Screening of films with (001) faces for a target band gap

A band gap of 0.64 eV, to within 0.03 eV, is sought among 15 films with (001) faces. One candidate at a time is calculated with PBE in VASP 6.6.1.

The table below lists the candidates together with their mean nearest-neighbour distance, as obtained in earlier calculations.

```
candidate      crystal structure                    film  mean nearest-neighbour distance (Å)
Ni2SiGe(001)                P2_1                   9.4 Å                               2.3123
TiS2(001)                  Fd-3m                   4.9 Å                               2.2989
Sr2AgO4(001)              I4/mmm                   6.2 Å                               2.2353
HfWO4(001)                  P2_1                  10.4 Å                               2.0229
ZnBi2O6(001)            P4_2/mnm                   5.0 Å                               1.9943
ZrNi(001)                   Cmcm                  10.2 Å                               2.5923
RuP4(001)                    P-1                  11.7 Å                               2.2281
GeO2(001)                      –  7 Å, Ge at the surface                               1.8513
ZnO(001)               rock salt                   6.5 Å                               2.1511
LuN(001)               rock salt                   9.5 Å                               2.2921
PbCO3(001)                  Pnma                   8.6 Å                               1.5450
TiAl2(001)              I4_1/amd                   6.0 Å                               2.7438
Ti3Se2O4(001)                  –  7 Å, Se at the surface                               2.0564
Al4Ni3(001)                 C2/m                   4.6 Å                               2.3752
CoSi(001)                      –  9 Å, Co at the surface                               2.3095
```

The choice is guided by earlier results for films with (001) faces, in which the band gap is mostly smaller where the mean nearest-neighbour distance is larger.

The first candidate is RuP4(001), and its band gap comes out as 0.25 eV. Too low a value calls for a smaller mean nearest-neighbour distance, and ZnO(001), with 2.1511 Å, is calculated next, yielding 0.64 eV. This is the crystal that was sought, and the search ends after two runs.